# Finding the biaxial strain in the (10-10) plane that gives MoP (WC type) a chosen minimum optical phonon frequency

Using UPET 0.3.1 with PET-OMAD-S, we search for the biaxial strain in the (10-10) plane at which the minimum optical phonon frequency of MoP (WC type) equals 413 cm⁻¹ within 1 cm⁻¹. The runs are restricted to -3, -2, -1 and 0 %, and no other settings can be used.

At 0 %, the first calculation gives 395 cm⁻¹. At the extreme setting the value is too low. With no setting further out to try, the search has to continue on the opposite side, and -1 % is the next candidate. Its result is 404 cm⁻¹. A linear estimate from the last two runs puts the target at about -2.0 %. The nearest setting we can use is -2 %, giving 413 cm⁻¹. This is within the tolerance, so the search stops here.